## Setting the band gap of W2Mo2Se3S5 (single layer) by adjusting the strain along the line at right angles to a shortest lattice vector under uniaxial stress

To find the strain along the line at right angles to a shortest lattice vector under uniaxial stress at which the band gap of W2Mo2Se3S5 (single layer) comes to 1.86 eV (within 0.01 eV), I ran HSE06@PBE calculations in GPAW 26.7.0. Structures came from an earlier relaxation with r2SCAN. Runs were only possible at 0, +1.2, +2.4 and +3.6 %, so the answer is limited to those points.

I began at 0 % and got 2.12 eV. With the first run at the end of the range already too high, the search could only move one way. Running +2.4 % gave 1.97 eV.

Linearly, the last two runs point to about +4.2 %. I used +3.6 %, the nearest setting, and got 1.85 eV. That is within tolerance of the target, so the search stops here.